**Which of the crystals of space group P3m1 meets the band gap target**

Among 9 crystals of space group P3m1, one with a band gap of 5.00 eV, within 0.10 eV, is sought. Each candidate gets its own HSE06@PBE calculation in GPAW 26.7.0. Geometries come from an earlier relaxation with PBEsol. For guidance, the known mean atomic mass of all candidates:

```
candidate    mean atomic mass (u)
Mg2Zn3PbTe6                101.46
La5AlO9                     57.70
Zn2CdHgTe4                 119.27
BeCd3Se2S2                  71.04
Al2InSb3                    89.01
GaBN2                       27.14
MgCd2Se3                    81.01
YGa3In2N6                   50.98
Al3GaB2N6                   21.36
```

Among crystals of space group P3m1, a higher mean atomic mass has mostly gone with a smaller band gap in earlier results, so that guides which candidate to try. The search begins with Zn2CdHgTe4, whose band gap is 1.13 eV. That is below the target, so the next candidate should have a lower mean atomic mass: GaBN2, whose mean atomic mass is 27.14 u. It gives 4.81 eV. The last two results give a linear estimate of about 22.38 u for the mean atomic mass. Among the remaining crystals Al3GaB2N6 is closest, at 21.36 u. It gives 5.01 eV. Done. Al3GaB2N6 gives 5.01 eV, within range of 5.00 eV, after three runs.